The aim was to find the biaxial strain in its plane at which the work function of ReMoS4 (single layer) reached 4.451 eV within 0.007 eV. This was determined from PBEsol calculations in GPAW. The grid of settings comprised 0, +1.5, +3 and +4.5 % only.

Starting at 0 %, we obtained 4.526 eV.
A value that was too high came from the first run, which used an extreme setting. The remaining settings all lay on one side, so +3 % was taken next, with a result of 4.446 eV.
With this result inside the tolerance, the search ended.